Pressure of InP (zinc blende) versus volume per atom: search for a target value

The pressure of InP (zinc blende) should reach -2.1 GPa, within 0.1 GPa. The volume per atom needed for this is found by r2SCAN50 calculations in the unnamed code. The available settings are limited to 24.16, 25.167, 25.67, 25.771 and 26.173 Å³.

At 25.771 Å³, the first run yields -2.3 GPa. The current value is too low, and a smaller volume means a higher pressure. The search therefore moves to 25.67 Å³, which yields -2.0 GPa. With the target of -2.1 GPa met within tolerance, no further run is needed. The search took two runs. An interpolation between runs gives about 25.704 Å³ for exactly -2.1 GPa.